## Target maximum zone-centre phonon frequency without LO shift among crystals of two elements

Among 9 crystals of two elements, one with a maximum zone-centre phonon frequency without LO shift of 253.0 cm⁻¹, within 20.0 cm⁻¹, is sought. Candidates are calculated one at a time with PBE in VASP 6.6.1. The mean nearest-neighbour distance of each candidate is known from earlier calculations:

\begin{tabular}{lrr}
\hline
candidate & structure & mean nearest-neighbour distance (Å) \\
\hline
BaCd & CsCl type & 3.683 \\
CoCu2 & fluorite & 2.396 \\
In3Ni2 & P-3m1 & 2.661 \\
Ga3Pt2 & P-3m1 & 2.557 \\
MgF2 & rutile & 2.010 \\
InAg & CsCl type & 3.041 \\
NbW2 & I4/mmm & 2.770 \\
SnO2 & I4\_1/amd & 2.087 \\
Al2Ni & Immm & 2.552 \\
\hline
\end{tabular}

Earlier results for crystals of two elements show that a larger mean nearest-neighbour distance mostly goes with a lower maximum zone-centre phonon frequency without LO shift. This guides the choice among the candidates. The first candidate is MgF2, with a maximum zone-centre phonon frequency without LO shift of 493.6 cm⁻¹. The result is too high, so Ga3Pt2 follows, with a larger mean nearest-neighbour distance of 2.557 Å. It yields 209.2 cm⁻¹. The last two results, joined by a straight line, reach the target at a mean nearest-neighbour distance of about 2.473 Å. Of the remaining crystals, CoCu2 with 2.396 Å is closest. It gives 239.5 cm⁻¹. The result is within the tolerance, and this crystal is the one sought.